Which of 8 films with (001) faces has an ionisation energy of 5.2 eV, within 0.1 eV? Candidates are calculated one at a time with r2SCAN in VASP. Geometries were relaxed with PBEsol in a preceding step. Earlier calculations give the band gap of each candidate:

```
candidate	crystal structure	film	band gap (eV)
Si(001)	diamond	10.9 Å, H-capped	1.40
RuSe2(001)	Pa-3	11.9 Å	0.62
ZrGeO4(001)	I4_1/a	10.5 Å	4.45
Li4HN(001)	–	10 Å, Li at the surface	1.20
LiGaO2(001)	I4_1/amd	8.5 Å	2.08
Sc2GaN3(001)	I4/mmm	13.2 Å	0.66
Pb3SeS2(001)	Immm	19.0 Å	0.31
CaTiO3(001)	Pnma	5.3 Å	3.49
```

The choice is guided by earlier results for films with (001) faces: a larger band gap there mostly comes with a higher ionisation energy. First, Sc2GaN3(001) is calculated. Its ionisation energy is 3.6 eV. Too low. A candidate with a larger band gap is next, LiGaO2(001) (2.08 eV), which gives 5.8 eV. From a straight line through the last two runs, the target lies near a band gap of 1.69 eV. Si(001) (1.40 eV) is nearest among the rest and gives 5.2 eV. The search stops here, since this crystal matches 5.2 eV.